Matching a required longitudinal speed of sound within a set of crystals of three elements

Among 11 crystals of three elements, I look for a longitudinal speed of sound of 3.57 km/s within 0.07 km/s. Each candidate is calculated in turn with PBEsol+D3 in SIESTA 5.4.2.

The table gives the volume per atom of every candidate, as obtained in earlier calculations.

```
candidate,volume per atom (Å³)
MgCdS2 (R3m),23.472
MgCdTe2 (R3m),33.381
KPbF3 (cubic perovskite),21.203
ZnCdTe2 (R3m),30.648
MgCdSe2 (R3m),26.945
ZnCdSe2 (P3m1),25.090
LiZnAs (half-Heusler),16.464
CuAsN2 (I-42d),11.127
K3NaH4 (Pm-3m),19.815
Ca2AsBr (R-3m),26.474
CaCdF4 (Pmmn),13.160
```

For crystals of three elements, earlier results indicate that the longitudinal speed of sound is mostly lower where the volume per atom is larger. This guides my choice. I start with CuAsN2, whose longitudinal speed of sound comes out as 6.22 km/s. The result exceeds the target. I therefore choose MgCdTe2, whose volume per atom is larger at 33.381 Å³, and obtain 3.42 km/s. Following a straight line through the last two results, the target should lie near a volume per atom of 32.189 Å³. The closest remaining candidate, ZnCdTe2 at 30.648 Å³, gives 3.57 km/s. This crystal is the one sought, as its value is close enough to 3.57 km/s to meet the tolerance.